The task is to find the pressure for which the lattice parameter c of ZrO2 (P2_1/c) equals 5.280 Å, allowing 0.010 Å. Runs are done with rigid-ion Morse in LAMMPS. Calculations are limited to the settings 0, 4, 8, 12 and 16 GPa.

At 12 GPa the result is 5.102 Å. 8 GPa next, because the value is too low and pressure usually shortens the lattice parameters. Result: 5.150 Å.

The last two runs, joined by a straight line, meet the target at roughly -2.8 GPa. Using 0 GPa, the nearest available, gives 5.280 Å. That meets the target of 5.280 Å within tolerance. No further runs needed.

Each of the runs above appears in the following table, in chronological order.

| pressure (GPa) | c (Å) |
|---|---|
| 12 | 5.102 |
| 8 | 5.150 |
| 0 | 5.280 |